### Choosing the pressure that gives ScRu (CsCl type) a target volume per atom

Problem: at which pressure does the volume per atom of ScRu (CsCl type) reach 15.351 Å³, within 0.040 Å³? We answer this with PBEsol calculations in VASP. Calculations are available only at the following settings: 0, 2, 4, 6 and 8 GPa.

To start, we try 8 GPa, which gives 15.198 Å³. Recall that pressure lowers the volume per atom. The value so far being too low, the next run takes 6 GPa, and the result is 15.363 Å³. This is within the tolerance, so the search ends.